### Volume per atom of SiSnC2 (P-4m2) as a function of biaxial strain in the (100) plane

For SiSnC2 (P-4m2), the volume per atom depends on the biaxial strain in the (100) plane. This search finds the biaxial strain in the (100) plane that gives a volume per atom of 12.964 Å³, within 0.020 Å³. The calculations are done with PET-OMat-S in UPET. Runs are possible only at the following settings: -1, -0.5, 0, +0.5 and +1 %.

The starting setting is 0 %. The calculated value there is 13.175 Å³. The value so far is too high. Since stretching a crystal usually gives it more volume, the next setting is taken from the side this points to. That setting is -0.5 %. It gives 13.070 Å³. A straight line through the last two runs reaches the target at about -1.00 %. The nearest available setting is -1 %. The run at -1 % gives 12.968 Å³. The run at -1 % gives 12.968 Å³. This meets the target of 12.964 Å³. The search took three runs.